**Setting the biaxial strain in the (10-10) plane to reach a chosen density in YNi4B (P6/mmm)**

The task is to set the biaxial strain in the (10-10) plane so that the density of YNi4B (P6/mmm) is 7.639 g/cm³, give or take 0.020 g/cm³. We use PET-OMAD-S calculations in UPET. The runs are limited to 0, +1.2, +2.4 and +3.6 %.

The first result, at 0 %, is 7.728 g/cm³.

The value so far is too high. We know that stretching a crystal usually lowers its density. So the next run used +1.2 %. It gave 7.631 g/cm³. So the target of 7.639 g/cm³ is met within the tolerance. It took two runs.